**Finding the biaxial strain in the (001) plane at which Si (diamond) has the desired band gap**

The task is to find the biaxial strain in the (001) plane that gives Si (diamond) a band gap of 0.79 eV within 0.02 eV. Each run is a G0W0@PBEsol calculation in VASP. The crystal structures were relaxed with PBEsol beforehand, and these calculations use those geometries. Calculations can only be done at -3, -2, -1 and 0 %.

The first run is at 0 % and gives 1.03 eV. The opening run was at the limit of the settings and gave too high a value. All other settings are therefore on the same side, and -2 % came next. It returned 0.79 eV. The value is acceptably close to 0.79 eV, so no further runs are needed.